## Target gap between filled and empty levels: candidates from carbon-doped crystals

This search goes through 11 carbon-doped crystals one at a time, calculating the gap between filled and empty levels with rVV10 in the unnamed plane-wave code, until one reaches 0.295 eV within 0.030 eV.

For each candidate, the change in volume per atom from previous calculations is listed below.

\begin{tabular}{lrrr}
\hline
candidate & crystal structure & defect & change in volume (\%) \\
\hline
MoS2 & P6\_3/mmc & C-doped, cell of 24 atoms & -0.576 \\
AgNO2 & Imm2 & C-doped, cell of 32 atoms & -0.155 \\
As2S3 & C2/m & C-doped, cell of 30 atoms & 0.303 \\
SiS2 & CdI2 type & C-doped, cell of 72 atoms & -0.469 \\
TiPBr & P3m1 & C-doped, cell of 27 atoms & -2.105 \\
BP & R3m & C-doped, cell of 50 atoms & -2.017 \\
BN & P-6m2 & C-doped, cell of 48 atoms & 0.520 \\
GeSe & Pnma & C-doped, cell of 32 atoms & -0.944 \\
AlB6N7 & R3 & C-doped, cell of 56 atoms & 1.034 \\
InSe & P-6m2 & C-doped, cell of 32 atoms & -2.400 \\
MoSe2 & P6\_3/mmc & C-doped, cell of 24 atoms & -0.999 \\
\hline
\end{tabular}

Among carbon-doped crystals, a larger change in volume per atom has mostly gone with a larger gap between filled and empty levels in earlier results. The search uses this as a guide. We begin with C-doped BP. Its gap between filled and empty levels is calculated as 0.000 eV. Below target, hence a candidate with a larger change in volume per atom: C-doped GeSe, with −0.944 %, giving 0.641 eV. Too high. Moving to a smaller change in volume per atom, we try C-doped MoSe2 (−0.999 %), which gives 0.280 eV. This crystal is the one sought, and the search ends.